### Finding the share of Ge replaced by C that gives SiGe (zinc blende) a desired Young's modulus

The question addressed here is at which share of Ge replaced by C the Young's modulus of SiGe (zinc blende) reaches 259.28 GPa, within 20.00 GPa, and it is answered by PBEsol calculations in CP2K. Calculations are available only at 0, 25, 75 and 100 %, so the answer can be given only in terms of these settings.

The search begins at 100 %, where the calculation yields 440.46 GPa. The opening run used a setting at the limit of the range, and its value turned out to be too high. This left only one side of the range open, so the search moved on to 25 %, where the value was 151.28 GPa. A linear estimate based on the last two runs puts the target near 53 %. Since the closest setting available is 75 %, the run is made there, with a result of 260.84 GPa. Since this agrees with the target of 259.28 GPa within the tolerance, no further runs are needed.